Finding a crystal with a chosen work function among films that contain silicon

Which of these 12 films that contain silicon has a work function of 3.645 eV, within 0.050 eV? We find out by running PBEsol in GPAW on one candidate at a time.

Earlier calculations tell us the mean nearest-neighbour distance of all the candidates. Let us write them down.

| candidate | crystal structure | film | mean nearest-neighbour distance (Å) |
|---|---|---|---|
| Ni3SiGe2(001) | – | 9 Å, Si at the surface | 2.2915 |
| TiSi2(010) | Fddd | 4.1 Å | 2.4623 |
| HfNiSi(110) | half-Heusler | 10.1 Å | 2.4117 |
| TiSi(010) | Cmmm | 8.3 Å | 2.6202 |
| SrAl2Si2(11-20) | P-3m1 | 6.3 Å | 2.6092 |
| Ir2RuSi6(100) | I4/mmm | 7.9 Å | 2.3983 |
| CoCuSi2(010) | Pmc2_1 | 11.3 Å | 2.2926 |
| NiPdSi2(001) | P2_1/m | 11.7 Å | 2.3096 |
| Mn2CdSi(110) | P4/mmm | 3.9 Å | 2.5212 |
| ZrTaSi4(0001) | – | 9 Å, Zr at the surface | 2.5760 |
| NiSi(010) | Pmmn | 6.5 Å | 2.3009 |
| Si2GeC(10-10) | P6_3mc | 11.8 Å | 2.0237 |

Among films that contain silicon, a larger mean nearest-neighbour distance mostly goes with a smaller work function, judging by earlier results. That guides our choice here.

We begin with Si2GeC(10-10) and get 5.010 eV.

That is too high, so we pick a crystal with a larger mean nearest-neighbour distance: TiSi2(010), at 2.4623 Å, which gives 4.459 eV.

The result is above the target, so we go for a larger mean nearest-neighbour distance. With TiSi(010), at 2.6202 Å, we get 3.664 eV.

That matches what we want, so this crystal is our answer.